## Selection among crystals that contain mercury by formation energy

The question is which of 15 crystals that contain mercury has a formation energy of -0.19 eV/atom, within 0.02 eV/atom. The formation energy is calculated for one candidate at a time with PBEsol in the unnamed plane-wave code. Already known for all candidates is the mean atomic mass. It appears in the table.

| candidate | structure | mean atomic mass (u) |
|---|---|---|
| Mg2ZnHgTe2S2 | Fmm2 | 79 |
| Na4ZnHg3As4 | I-42m | 88 |
| HgPb5S6 | P-6m2 | 119 |
| Zn2CdHgTe2Se2 | Pc | 107 |
| Ca2CrHgS4 | P4/mmm | 58 |
| AgHgI2 | P3m1 | 141 |
| Zn2HgTe2Se | P3m1 | 111 |
| Zn3HgTe4 | P-43m | 113 |
| Cd4HgS5 | I-4 | 81 |
| HgPb2Te2Se | I4/mmm | 158 |
| Be4HgSe4S | Imm2 | 58 |
| Cd4HgTe5 | I-4 | 129 |
| Al2HgTe4 | P-42m | 109 |
| Cd4HgTe5 | Imm2 | 129 |
| In2HgTe4 | Ama2 | 134 |

Earlier results for crystals that contain mercury show a trend. Those with a higher mean atomic mass mostly have a higher formation energy. This guides the choice of candidate.

The first candidate is In2HgTe4. Its formation energy comes out as -0.24 eV/atom. The value is too low. The search moves to a higher mean atomic mass. For AgHgI2, with 141 u, the result is -0.18 eV/atom. With this result the search is complete after two runs. This crystal is the answer.